Goal: find which of 11 films with (110) faces that contain oxygen has an ionisation energy of 5.23 eV, within 0.10 eV. We calculate the ionisation energy one candidate at a time with r2SCAN in VASP. The table below gives the mean nearest-neighbour distance of each candidate, taken from earlier calculations.

```json
[
  {"candidate": "MgO(110)", "crystal structure": "rock salt", "film": "6.0 Å", "mean nearest-neighbour distance (Å)": 1.991},
  {"candidate": "BaWO4(110)", "crystal structure": "I4_1/amd", "film": "11.3 Å", "mean nearest-neighbour distance (Å)": 1.934},
  {"candidate": "TaNO(110)", "crystal structure": "P2_1/c", "film": "3.5 Å", "mean nearest-neighbour distance (Å)": 1.919},
  {"candidate": "TiO2(110)", "crystal structure": "P4_2/mnm", "film": "6.5 Å", "mean nearest-neighbour distance (Å)": 1.853},
  {"candidate": "ZnO(110)", "crystal structure": "rock salt", "film": "15.1 Å", "mean nearest-neighbour distance (Å)": 2.081},
  {"candidate": "LaVO4(110)", "crystal structure": "I4_1/amd", "film": "10.5 Å", "mean nearest-neighbour distance (Å)": 1.833},
  {"candidate": "ZrO2(110)", "crystal structure": "I4_1/amd", "film": "4.2 Å", "mean nearest-neighbour distance (Å)": 1.973},
  {"candidate": "LaSO(110)", "crystal structure": "Cmce", "film": "8.1 Å", "mean nearest-neighbour distance (Å)": 2.197},
  {"candidate": "BiVO4(110)", "crystal structure": "I4_1/amd", "film": "5.2 Å", "mean nearest-neighbour distance (Å)": 1.797},
  {"candidate": "Ba2YNbO6(110)", "crystal structure": "Fm-3m", "film": "11.9 Å", "mean nearest-neighbour distance (Å)": 2.156},
  {"candidate": "YAsO4(110)", "crystal structure": "I4_1/amd", "film": "10.0 Å", "mean nearest-neighbour distance (Å)": 1.794}
]
```

Earlier results for films with (110) faces that contain oxygen show that those with a larger mean nearest-neighbour distance mostly have a lower ionisation energy, which helps pick the next candidate.

YAsO4(110) goes first and gives 7.94 eV. Since the value exceeds the target, the next candidate is ZnO(110), whose mean nearest-neighbour distance is larger at 2.081 Å. Its result is 5.27 eV. That matches 5.23 eV within the tolerance, so this is our crystal.